### Finding the biaxial strain in the (001) plane that gives Ga3InO6 (Cm) its wanted minimum direct gap

This search asks at which biaxial strain in the (001) plane Ga3InO6 (Cm) reaches a minimum direct gap of 3.07 eV, within 0.01 eV. GPAW with HSE06@PBE supplies the values. The crystal structures come from an earlier relaxation with PBE. Only the settings 0, +0.5, +1 and +1.5 % are available for a run, and the search stays within them.

A first run at +0.5 % returns 3.23 eV. This is too high, and a single run does not show which way to go. A second run at +1 % gives 3.15 eV. A linear estimate gives about +1.50 %. Since +1.5 % is the nearest available setting, we run it and get 3.07 eV. That is close enough to the target of 3.07 eV, and the search ends here.